Which strain along [001] under uniaxial stress brings Al4Ga4P3N5 (Pm) to the wanted volume per atom

Here is how I looked for the strain along [001] under uniaxial stress that brings the volume per atom of Al4Ga4P3N5 (Pm) to 14.224 Å³, within 0.007 Å³. All runs used MACE-MPA-0 in MACE. The setup allows runs at -2.25, -1.5, -0.75 and 0 %, but not at any other setting.

First I tried 0 % and got 14.244 Å³.

With the current value too high, and given that stretching a crystal usually gives it more volume, the sensible next step was -0.75 %. It produced 14.210 Å³. Neither of the adjacent settings -0.75 % and 0 % gets within the tolerance, although 14.224 Å³ lies between what they give. The best of them is -0.75 %, with 14.210 Å³. By linear interpolation the target would be reached at about -0.44 %, which is not one of the available settings.